**Finding the pressure that gives NiSe (NiAs type) the maximum zone-centre phonon frequency without LO shift I want**

To find the pressure at which NiSe (NiAs type) has a maximum zone-centre phonon frequency without LO shift of 223.9 cm⁻¹ (within 1.0 cm⁻¹), I ran a series of r2SCAN calculations with GPAW. Only 0, 2.5, 5 and 7.5 GPa are available as settings for the runs.

The first run, at 7.5 GPa, gives 242.6 cm⁻¹.

The first run used the setting at the very end of the range, and its result was too high, so the search continued with the settings on the only side left, beginning with 5 GPa. It gave 234.2 cm⁻¹.

A linear estimate from the last two results points to roughly 1.9 GPa. Running at 2.5 GPa, the nearest setting to that, gives 224.4 cm⁻¹.

That falls within the tolerance, so no further runs are needed.